**The bulk modulus of crystals of four elements and the search for a wanted value**

The aim of this search is to find which of 11 crystals of four elements has a bulk modulus of 69.36 GPa, within 7.00 GPa. The bulk modulus is calculated with PET-OMat-S in UPET 0.3.1 for one candidate at a time. The following table collects the volume per atom of every candidate, taken from earlier calculations.

| candidate | structure | volume per atom (Å³) |
|---|---|---|
| CdAg2SnSe4 | Aem2 | 29.36 |
| Ti2GaSeS2 | C2 | 17.07 |
| AlGa4InAs6 | P3m1 | 24.72 |
| Mn2Ni3Pd2Pt | Pmm2 | 13.24 |
| TiAl5AgMo | P4/mmm | 15.77 |
| Cs3K3ZnSe4 | P6_3mc | 37.76 |
| Ti2TaRuO8 | Pmmm | 11.15 |
| AuPtGe5Sn3 | P1 | 21.47 |
| CoNiPdPt | Pm | 13.29 |
| Zr2Hf3TiN6 | P2/m | 11.54 |
| ZrCo6Si2Ge4 | P-6m2 | 12.85 |

For crystals of four elements, it is known from earlier results that the volume per atom and the bulk modulus mostly move in opposite directions: those with a larger volume per atom tend to have a lower bulk modulus. This served as a guide in choosing.

1. As a starting point, CoNiPdPt is calculated, giving a bulk modulus of 166.38 GPa.
2. The value exceeds the target, and the search therefore moves to a larger volume per atom. For AlGa4InAs6, with a volume per atom of 24.72 Å³, the result is 57.30 GPa.
3. A linear estimate from the two most recent results places the target near a volume per atom of 23.46 Å³. Among the crystals left, AuPtGe5Sn3, with 21.47 Å³, is closest and yields 61.45 GPa.
4. By a linear estimate from the last two runs, the target lies at a volume per atom of about 15.28 Å³. The calculation for the nearest remaining candidate, TiAl5AgMo with 15.77 Å³, gives 118.70 GPa.
5. As this is above the target, the next candidate is Ti2GaSeS2, whose volume per atom of 17.07 Å³ is larger. Its calculation yields 68.99 GPa.

At 68.99 GPa, Ti2GaSeS2 falls within the tolerance, and it is taken as the answer. In all, five runs were needed.